Which of these 9 films that contain arsenic has an electron affinity of 3.771 eV, within 0.040 eV? We calculate the electron affinity for one candidate at a time, using WC in SIESTA 5.4.2. Keep in mind that the structures were first relaxed with PBEsol, and only then were the values calculated with another method.

Earlier calculations give us the band gap of every candidate, listed here:

```json
[
  {"candidate": "Al4GaAs2P3(11-20)", "crystal structure": "R3m", "film": "7.9 Å", "band gap (eV)": 1.13},
  {"candidate": "Ga5SbAs4(11-20)", "crystal structure": "R3m", "film": "6.1 Å", "band gap (eV)": 0.17},
  {"candidate": "AlAs(11-20)", "crystal structure": "wurtzite", "film": "16.0 Å", "band gap (eV)": 1.52},
  {"candidate": "CaCd2As2(11-20)", "crystal structure": "P-3m1", "film": "4.4 Å", "band gap (eV)": 1.31},
  {"candidate": "AlGaSbAs(11-20)", "crystal structure": "P3m1", "film": "6.3 Å", "band gap (eV)": 0.48},
  {"candidate": "GaAlAs2(11-20)", "crystal structure": "P3m1", "film": "4.0 Å", "band gap (eV)": 1.92},
  {"candidate": "AlIn2As3(010)", "crystal structure": "Imm2", "film": "18.9 Å", "band gap (eV)": 0.85},
  {"candidate": "In3SbAsP(010)", "crystal structure": "Cm", "film": "6.5 Å", "band gap (eV)": 0.36},
  {"candidate": "BaCa2As2(100)", "crystal structure": "Cmc2_1", "film": "9.3 Å", "band gap (eV)": 0.62}
]
```

For films that contain arsenic, a larger band gap mostly goes with a smaller electron affinity, as earlier results show. That helps us decide which candidate to try.

We begin with Ga5SbAs4(11-20), and the result is 4.718 eV. Since the result is too high, the next candidate should have a larger band gap. We take AlIn2As3(010) (0.85 eV) and get 4.067 eV. If we draw a straight line through the last two results, the target falls at a band gap of about 1.16 eV. The closest remaining candidate is Al4GaAs2P3(11-20) (1.13 eV), which gives 4.267 eV. The result for Al4GaAs2P3(11-20) moved away from the target, against the rule of thumb. So the band gap does not decide everything here, and we carry on with the search. We are above the target, which points to a larger band gap. The next candidate is AlAs(11-20), with a band gap of 1.52 eV, and it gives 3.758 eV. This crystal matches the target of 3.771 eV, so we are done after four runs.